Which of 8 crystals that contain tin has a mean nearest-neighbour distance of 2.61 Å, within 0.01 Å? We calculated the mean nearest-neighbour distance with WC in SIESTA 5.4.2, one candidate at a time.

The mean atomic mass of each candidate is already known and is listed below.

```
candidate	structure	mean atomic mass (u)
CsSnF3	cubic perovskite	62
GeSnTeSe	R3m	99
ZnSnF6	R-3	37
Cu2SnTe3	Imm2	105
ScAuSn	half-Heusler	120
Ge9Sn	R3m	77
SiSn	P6_3mc	73
CuPtSn2	P-3m1	124
```

The choice of candidates was guided by earlier results for crystals that contain tin, in which a higher mean atomic mass mostly goes with a larger mean nearest-neighbour distance.

1. We began with GeSnTeSe, for which the mean nearest-neighbour distance is 2.89 Å.
2. As the result exceeds the target, we turned to a crystal with a lower mean atomic mass, namely CsSnF3 (62 u), which yields 2.54 Å.
3. Linear estimation from the two most recent results points to a mean atomic mass of about 69 u. Among the remaining crystals, SiSn, with 73 u, is closest and gave 2.61 Å.

The result lies within the tolerance, and this crystal is therefore the one sought.